# A wanted effective hole mass among crystals of three elements

Task: among 11 crystals of three elements, find one with an effective hole mass of 0.91 mₑ, within 0.04 mₑ. I compute one candidate at a time, using optB86b-vdW in VASP 6.6.1. The geometries come from an earlier PBE+D3(BJ) relaxation. Known band gaps of the candidates, from earlier calculations:

```
candidate         band gap (eV)
MgH2O2 (P-3m1)             4.49
In2SeS (P-3m1)             0.51
Ga3InSe4 (P3m1)            0.48
ZrSn3S8 (P-3m1)            0.49
Bi4Te3S3 (Cm)              0.44
TaReS4 (Pm)                0.57
MoTeSe (P6_3mc)            0.54
Hf5Se7S3 (Cm)              0.41
GaInSe2 (P6_3mc)           0.35
Al4Se3S (P3m1)             1.24
MoSeS (R3m)                0.67
```

I rely on a trend seen in earlier results for crystals of three elements: a larger band gap usually means a larger effective hole mass.

The first calculation, for Hf5Se7S3, gives 0.32 mₑ. Too low a result was obtained, and the next candidate, Al4Se3S, was picked for its larger band gap of 1.24 eV. Its result is 0.45 mₑ. The last two results, joined by a straight line, point to a band gap of about 4.18 eV. I pick MgH2O2, at 4.49 eV, and get 1.30 mₑ. The search did not find the crystal. I expect its band gap to be between 1.24 eV and 4.49 eV, given the results so far and the rule that guided the search. No untried candidate lies in that window. The nearest was MgH2O2, at 1.30 mₑ.